Goal: find the biaxial strain in the (010) plane at which the volume per atom of TaVO5 (P2_1/m) reaches 13.41 Å³, within 0.05 Å³. We run r2SCAN calculations in VASP 6.6.1. We can run the calculations only at -3, -1.5, 0, +1.5 and +3 %.

The run at −3 % gives 12.43 Å³. So far the value is too low, and stretching a crystal usually gives it more volume. This points to 0 % as the next setting. It gives 12.90 Å³.

The linear estimate from the last two runs points to +3.3 %. We run at +3 %, the closest setting we have, and get 13.40 Å³. That lies close enough to 13.41 Å³, and the search ends after three runs.